The task: find the biaxial strain in the (001) plane at which TiCu4S4 (I-42m) has a density of 4.936 g/cm³, within 0.010 g/cm³. We use PBEsol in VASP for each run. Only a fixed set of settings can be run: -4.5, -3, -1.5 and 0 %.

We start at 0 %. The result is 4.755 g/cm³. With the value too low, we look to what we know: stretching a crystal usually lowers its density. This points to -1.5 %, which gives 4.819 g/cm³. From the last two runs, a linear estimate puts the target at about -4.2 %. We take -4.5 %, the closest available. It gives 4.962 g/cm³. Between -4.5 % and -1.5 % the value crosses the target. We run at -3 % in that range and get 4.889 g/cm³. Here the search ends without a match. Between the neighbouring settings -4.5 % and -3 %, the results bracket 4.936 g/cm³. Neither is close enough. The closer one is -4.5 %, at 4.962 g/cm³. A straight-line estimate puts the target at roughly -4.0 %.